For TaNb2N3 (P2_1/m), the uniaxial stress is to be brought to 2.193 GPa within 0.500 GPa by choosing the strain along [001] under uniaxial stress. Runs use PBEsol in VASP. The available settings are -2, -1, +1 and +2 %, and no others.

The search begins at -1 %, which gives -2.700 GPa. So far the result is too low. It is known that more stretching needs more tensile stress. The search therefore moves to +2 %, which gives 4.868 GPa. A straight line through the last two runs reaches the target at about +0.9 %. The nearest available setting, +1 %, gives 2.512 GPa. The result is within the tolerance. The search is complete after three runs.